Sought: a crystal among 11 crystals of space group Cmmm whose formation energy is -0.88 eV/atom, within 0.10 eV/atom. The formation energy is obtained with r2SCAN in VASP 6.6.1, for one candidate at a time. For all candidates, the mean atomic mass is known beforehand. The values are listed below.

| candidate | mean atomic mass (u) |
|---|---|
| ZrTi2NbB8 | 31 |
| Zr3HfSe8 | 90 |
| TiTa3C4 | 80 |
| Cs2PbPBr | 117 |
| YNbO4 | 41 |
| TiNbV2O8 | 31 |
| TiNb7N8 | 51 |
| YSc4GaN6 | 35 |
| MnIr | 124 |
| Al3Ni2Ru | 50 |
| AlW | 105 |

Among crystals of space group Cmmm, a higher mean atomic mass has mostly been found together with a higher formation energy in earlier results, and the selection was guided accordingly.

The calculation for the first candidate, YSc4GaN6, yields -1.75 eV/atom.

With the result too low, TiNb7N8 is taken next, as its mean atomic mass of 51 u is higher. It gives -1.27 eV/atom.

The last value lies below the target. Moving to a higher mean atomic mass, TiTa3C4 (80 u) is calculated, and -0.85 eV/atom is obtained.

The target -0.88 eV/atom is thereby met, so this crystal was taken as the one looked for.